This part of the report searches 9 crystals of space group I4/mmm for one with a maximum atomic spin moment of 2.8 μB, within 0.1 μB, and the maximum atomic spin moment of each candidate is calculated in turn with WC in FLEUR MaX-R8.1. For the structures, I used geometries that had been relaxed earlier with r2SCAN.

The following table summarises the density of states near the Fermi level of each candidate as known from earlier calculations.

\begin{tabular}{lr}
\hline
candidate & DOS within 0.2 eV of the Fermi level (states/eV per atom) \\
\hline
Fe2NiPt5 & 1.05 \\
MnCo5Pd2 & 1.08 \\
LuMn2Si2 & 0.57 \\
MnCo5Ni2 & 1.19 \\
Fe2PdPt5 & 1.13 \\
FeCo2Pd & 1.01 \\
CuF & 0.64 \\
MnCo5Pt2 & 1.23 \\
KFe2As2 & 0.78 \\
\hline
\end{tabular}

Previous results for crystals of space group I4/mmm reveal a tendency for a higher density of states near the Fermi level to accompany a larger maximum atomic spin moment, and the candidates were chosen with this in mind.

The first calculation was done for MnCo5Pd2, and the result is 3.2 μB. Since the result is too high, I chose a crystal with a lower density of states near the Fermi level next, namely FeCo2Pd (1.01 states/eV per atom), and it gives 2.8 μB. Since this result lies within the tolerance, this crystal is the one being looked for, and the search was complete after two runs.